### Tuning the Drude plasma energy of Mg (hcp) by pressure

This workflow looks for the pressure that brings the Drude plasma energy of Mg (hcp) to 7.721 eV, allowing a deviation of 0.005 eV, and answers the question with PBE calculations in SIESTA. Calculations are limited to a fixed set of settings, namely 0, 0.5, 1 and 1.5 GPa.

At 0 GPa, the starting point, the result is 7.828 eV.

With the starting setting at the edge of what is available and its result above the target, the search can only proceed in one direction. It moves to 0.5 GPa, where the calculation returns 7.803 eV.

Since the last change helped but fell short, the setting is pushed further to 1 GPa. The result there is 7.798 eV.

The direction of the last step was right but its size was too small, so 1.5 GPa is tried next and gives 7.719 eV.

The value is close enough to the target, and the workflow ends the search at this point.

If the results are interpolated, exactly 7.721 eV corresponds to a setting of about 1.487 GPa.